## Searching crystals that contain barium for a given formation energy

Among 9 crystals that contain barium, we look for one with a formation energy of -3.32 eV/atom, to within 0.08 eV/atom. Each candidate is calculated in turn, with rVV10 in VASP 6.6.1.

Each candidate's mean atomic mass is known in advance, and the table lists it.

| candidate | structure | mean atomic mass (u) |
|---|---|---|
| BaI2 | R-3m | 130.4 |
| BaMoGeO6 | P312 | 44.7 |
| BaSiO3 | cubic perovskite | 42.7 |
| BaSnO2 | Cmc2_1 | 72.0 |
| Ba2TaBiO6 | Pmm2 | 76.1 |
| BaTiO3 | cubic perovskite | 46.6 |
| Ba2Bi2Te5 | P-3m1 | 147.8 |
| BaSnTeSe2 | R3m | 108.3 |
| BaSnO2 | P4mm | 72.0 |

The choice is guided by earlier results for crystals that contain barium, in which those with a higher mean atomic mass mostly have a higher formation energy.

1. The first candidate, BaI2, comes out at -2.07 eV/atom.
2. Too high, so we move to a lower mean atomic mass and try Ba2TaBiO6 (76.1 u), which gives -2.64 eV/atom.
3. That is too high, so next we take a crystal with a lower mean atomic mass: BaTiO3, whose mean atomic mass is 46.6 u. It gives -3.36 eV/atom.

So this is the crystal we wanted, and the search ends here.